Screening films that contain zinc by ionisation energy

This part looks for a crystal among 11 films that contain zinc whose ionisation energy is 5.502 eV, with a tolerance of 0.060 eV. Candidates are calculated one after the other with HSEsol, using VASP. For the relaxation of the crystal structures, r2SCAN was used, a different method from the one behind these values.

The band gap of each candidate is already known from earlier calculations and is listed in the table below.

```
candidate        crystal structure   film  band gap (eV)
MgZn3CdSe5(100)               Imm2  8.2 Å          2.696
ZnHg2Te3(010)                 Imm2  6.9 Å          1.669
MgZnO2(001)               I4_1/amd  8.5 Å          2.903
ZnHgTeSe(11-20)                R3m  4.3 Å          2.378
Zn5TeSeS3(010)                Imm2  5.9 Å          2.292
ZnSiN2(11-20)                 P3m1  6.1 Å          2.560
MgZnSe2(10-10)                R-3m  5.5 Å          1.859
MgZn4S5(11-20)                 R3m  5.8 Å          3.810
LaZnSbO(100)                P4/nmm  4.2 Å          1.248
ZnSnSb2(110)                 I-42d  8.9 Å          0.551
MgZn2CdO4(010)                Amm2  8.0 Å          0.646
```

Previous results for films that contain zinc indicate that the ionisation energy is mostly higher where the band gap is larger. This relation guided the search. The first candidate is ZnSnSb2(110), and its ionisation energy comes out as 4.936 eV. This is too low, so the next candidate has a larger band gap: LaZnSbO(100), with 1.248 eV. It gives 3.953 eV. With LaZnSbO(100), the value moved away from the target instead of closer, which shows that the band gap does not decide everything. The search therefore continues. Since the result is below the target, a crystal with a larger band gap is chosen next. This is MgZnO2(001), whose band gap is 2.903 eV, and it gives 5.549 eV. MgZnO2(001) meets the target with 5.549 eV, after three runs.